For 12 crystals of space group Fm-3m, the question is which one reaches a formation energy of −1.4777 eV/atom within 0.0900 eV/atom. One candidate after another is calculated with PBEsol, using Quantum ESPRESSO. For all candidates, the mean atomic mass is known already, as listed here.

```
candidate   mean atomic mass (u)
Rb2PdCl6                    54.5
NbV3                        61.4
Cs2TlBiCl6                  89.2
ReWO6                       58.3
Rb2InCuCl6                  56.2
RbW3                       159.2
PdPt3                      172.9
Ge3Sn                       84.1
La2AlFeO6                   45.7
BaCaLi2H6                   19.7
CuAg7                      102.3
K3SbBr6                     71.8
```

Guided by earlier results for crystals of space group Fm-3m, in which a higher mean atomic mass mostly came with a higher formation energy, the search picks its candidates accordingly. Calculation begins with La2AlFeO6, which gives −2.8913 eV/atom. This is too low, so a crystal with a higher mean atomic mass comes next: Cs2TlBiCl6, whose mean atomic mass is 89.2 u. It gives −1.4813 eV/atom. That crystal meets the target of −1.4777 eV/atom, and the search stops here.